A search over pressure for a chosen lattice parameter c of Ge2TeS (P4/mmm)

The aim was to find the pressure at which the lattice parameter c of Ge2TeS (P4/mmm) reached 5.5844 Å, within 0.0100 Å. This was done with SevenNet-l3i5 calculations in SevenNet 0.13.0. Runs could be performed only at 0, 1.5, 3 and 6 GPa.

The first value obtained, at 0 GPa, was 5.7823 Å. At this stage the result was too high. It is known that pressure usually shortens the lattice parameters, so the search moved to 3 GPa. There the value was 5.6753 Å. A straight line through the last two runs reached the target at about 5.5 GPa. The nearest available setting was 6 GPa, which gave 5.5853 Å. Since this fell within the tolerance, the search stopped after three runs.